## Selection among crystals of three elements by effective hole mass

Calculations with PBE in Quantum ESPRESSO 7.5 are used to find, among 9 crystals of three elements, one with an effective hole mass of 0.79 mₑ within 0.05 mₑ. Each calculation treats a single candidate. From earlier calculations, the minimum direct gap of the candidates is as follows.

```
candidate             minimum direct gap (eV)
Mg2Zn3O5 (R-3m)                         1.697
TiSiO4 (Pnc2)                           2.678
LiZnP (half-Heusler)                    1.509
LiAgH2 (Pmn2_1)                         2.013
MgAl2Se4 (spinel)                       1.838
ScTaO4 (Cmmm)                           2.660
CsRbH2 (P4/mmm)                         2.182
Al8As7P (Pm)                            1.463
BaPbO2 (P4/mmm)                         0.753
```

The selection relies on a trend found earlier for crystals of three elements: a larger minimum direct gap mostly accompanies a larger effective hole mass.

The search begins with TiSiO4. Its effective hole mass is 1.47 mₑ.

Since the value is too high, the search moves to a smaller minimum direct gap and takes CsRbH2 (2.182 eV), which yields 0.77 mₑ.

With this result the search among the crystals is complete, after two runs.